Calculations with rev-vdW-DF2 in Quantum ESPRESSO are used to locate the pressure at which the volume per atom of InBi3S6 (R3m) reaches 25.309 Å³ to within 0.050 Å³. Runs are limited to 0, 0.5, 1 and 1.5 GPa, and no intermediate settings are available.

The initial calculation at 0.5 GPa yields 24.910 Å³.

Physically, pressure lowers the volume per atom. As the value so far is too low, the next run was made with 0 GPa, which yields 25.287 Å³.

This lies within the tolerance, and the search is complete after two runs in total.